## Which biaxial strain in the (001) plane gives Cu2HgSiTe4 (I-42m) the wanted maximum zone-centre phonon frequency without LO shift

I looked for the biaxial strain in the (001) plane at which the maximum zone-centre phonon frequency without LO shift of Cu2HgSiTe4 (I-42m) comes to 331.76 cm⁻¹, within 0.60 cm⁻¹, using MACE-MPA-0 in MACE. The setup allows runs at -3.6, -2.4, -1.2 and 0 % and at no other settings.

Run one, at 0 %: 318.85 cm⁻¹. With the first run at the limit of the range giving a value that was too low, every remaining setting lies on one side of it. Next in line was -1.2 %, which gave 323.80 cm⁻¹. A linear estimate through the last two runs gives about -3.1 %. -3.6 % is the nearest setting there, with 331.75 cm⁻¹. That is close enough to 331.76 cm⁻¹, so no further runs are needed.